**Selecting from crystals that contain titanium a crystal of given density**

Among 13 crystals that contain titanium, we look for one whose density comes to 3.36 g/cm³ within 0.10 g/cm³, calculating the density with LDA in the unnamed code for one candidate after another.

The candidates are listed below together with their mean atomic mass, which is known already.

| candidate | structure | mean atomic mass (u) |
|---|---|---|
| Ti2TaCu3 | P3m1 | 77.89 |
| TiNbW2Se4S4 | P-6m2 | 79.38 |
| Ca2ZrTiO6 | I4/m | 31.52 |
| TiMo3C2N2 | P-3m1 | 48.47 |
| SrTiSnPbO6 | Pmm2 | 55.74 |
| Ti2Se3S | P3m1 | 60.78 |
| ZrTi4Nb3N8 | R3m | 42.09 |
| Ti3TaC4 | P-43m | 46.57 |
| LiTiPO5 | Pnma | 20.72 |
| BaTi2SnO7 | Imma | 42.16 |
| BaTiO3 | Amm2 | 46.64 |
| TiSnPbC | Pmm2 | 96.45 |
| SrCaTi4Pb2O12 | I4/mmm | 46.28 |

Earlier results for crystals that contain titanium show that those with a higher mean atomic mass mostly have a higher density as well, and this guides the choice among the candidates.

For the first candidate, BaTi2SnO7, the density is found to be 5.85 g/cm³. Being too high, this points towards a lower mean atomic mass. The candidate LiTiPO5, with a mean atomic mass of 20.72 u, gives 3.35 g/cm³. That agrees with 3.36 g/cm³ within the tolerance, so this crystal is the one we were looking for.